# Pressure as a control on the minimum optical phonon frequency of ZrO2 (P4_2/nmc)

The aim is to find the pressure at which ZrO2 (P4_2/nmc) attains a minimum optical phonon frequency of 115.7 cm⁻¹, to within 2.0 cm⁻¹. Calculations with PBEsol in Quantum ESPRESSO 7.5 provide the answer. Runs are available at 0, 2.5, 5 and 7.5 GPa and at no other settings.

Starting at 2.5 GPa, we find 131.9 cm⁻¹.

This is too high, and a single run does not show which way to go, so a second run follows at 0 GPa. It gives 115.1 cm⁻¹. This meets the target of 115.7 cm⁻¹ within the tolerance, so no further runs are needed.